### Which of the films that contain magnesium reaches the wanted density of states near the Fermi level?

Which of 9 films that contain magnesium has a density of states near the Fermi level of 0.42 states/eV per atom, within 0.02 states/eV per atom? We calculate the density of states near the Fermi level one candidate at a time with PBEsol in VASP. For each candidate, the mean nearest-neighbour distance is already known from earlier calculations:

| candidate | crystal structure | film | mean nearest-neighbour distance (Å) |
|---|---|---|---|
| Mg2Pb(10-10) | CdI2 type | 5.9 Å | 2.974 |
| MgIn2Sb(010) | Cm | 4.1 Å | 2.898 |
| Mg2ZnCuO4(001) | – | 12 Å, Cu at the surface | 2.054 |
| NaMgTl2(001) | – | 8 Å, Mg at the surface | 3.158 |
| Sr5Mg(10-10) | R32 | 6.0 Å | 3.555 |
| Ca2MgHg(110) | – | 10 Å, Mg at the surface | 3.180 |
| Mg5In(10-10) | P-62m | 19.2 Å | 3.110 |
| MgAg(110) | CsCl type | 13.9 Å | 2.817 |
| MgCuS2(100) | C2/m | 10.0 Å | 2.353 |

The choice follows a trend from earlier results for films that contain magnesium: where the mean nearest-neighbour distance is larger, the density of states near the Fermi level is mostly higher.

1. We start with Mg2Pb(10-10), which gives 0.34 states/eV per atom.
2. The last value lies below the target, so the next candidate needs a larger mean nearest-neighbour distance. We choose Mg5In(10-10) (3.110 Å), which gives 0.43 states/eV per atom.

The result identifies this crystal as the one sought, which completes the search.